Which of these 11 crystals that contain zirconium has an effective hole mass of 0.531 mₑ, within 0.020 mₑ? To find out, I calculate the effective hole mass for one candidate at a time with GLLB-SC in GPAW 26.7.0. Before these calculations, the structures had been relaxed with PBE+D3(BJ). For reference, these are the band gaps of the candidates, known from earlier calculations:

\begin{tabular}{lrr}
\hline
candidate & structure & band gap (eV) \\
\hline
ZrPtS4 & P3m1 & 1.05 \\
Zr2PtSnS8 & C2/m & 1.10 \\
Zr3TiSe4S4 & P3m1 & 0.67 \\
ZrHf3S8 & C2/m & 1.71 \\
ZrS2 & CdI2 type & 1.62 \\
ZrHf3S8 & P-3m1 & 1.73 \\
Zr3HfSe7S & P3m1 & 0.76 \\
ZrHfSnSe6 & P3m1 & 0.77 \\
Zr3HfSe8 & P-3m1 & 0.65 \\
ZrTiSn2S8 & P2 & 0.94 \\
ZrHf3S8 & P2/m & 1.74 \\
\hline
\end{tabular}

For crystals that contain zirconium, earlier results suggest that the band gap and the effective hole mass mostly rise together: a larger band gap tends to mean a larger effective hole mass. I chose the candidates with this in mind.

I started with Zr3HfSe8, which gave 0.412 mₑ. The result lies below the target. The next candidate was ZrTiSn2S8, with a larger band gap of 0.94 eV, and it gave 0.643 mₑ. A straight line through the last two results puts the target at a band gap of about 0.80 eV. Of the candidates left, ZrHfSnSe6 comes nearest, at 0.77 eV, and it gave 0.532 mₑ. That matches the target of 0.531 mₑ within the tolerance, so this is the crystal I was looking for. It took three runs to find it.